### Screening crystals of space group Pm for a target Young's modulus

This search looks for a crystal with a Young's modulus of 206 GPa, within 6 GPa, among 9 crystals of space group Pm. Each candidate is calculated separately with LDA as implemented in VASP 6.6.1.

For each candidate, the mean nearest-neighbour distance from earlier calculations is given in the following table.

```
candidate     mean nearest-neighbour distance (Å)
Si5GeSn2                                   2.4143
Al2InBSb4                                  2.4844
Al2In2SbAs3                                2.5203
Ba4I5Cl3                                   3.1876
AlGaIn2N4                                  1.9584
PdPt3Si4                                   2.4132
TaSbO5                                     1.9133
AlGaIn2SbAs3                               2.5153
Cd4TeSe2S                                  2.5809
```

Earlier results show that for crystals of space group Pm the Young's modulus is mostly lower when the mean nearest-neighbour distance is larger. The choice of candidates follows this trend. For the first candidate, Ba4I5Cl3, the Young's modulus comes out as 33 GPa. Since the value falls short of the target, the search moves to a smaller mean nearest-neighbour distance and takes PdPt3Si4 (2.4132 Å). Its result is 206 GPa. This meets the target within the tolerance, and the crystal sought is thus identified.